We want the pressure at which the lattice parameter c of Al4SbAsN2 (P3m1) reaches 14.3006 Å, within 0.0400 Å, and we find it with PET-OMat-S calculations in UPET 0.3.1. We can only run calculations at 0, 5, 10, 15 and 20 GPa, so those are the settings we have to work with.

At 0 GPa, our first calculation gives 14.8070 Å.

Right now we are too high. Here the physics helps: pressure usually shortens the lattice parameters. That points us to 5 GPa, which gives 14.4945 Å.

We take a linear estimate through the last two runs: about 8.1 GPa. The nearest available setting, 10 GPa, gives 14.3274 Å.

That is within the tolerance, so we stop here after three runs.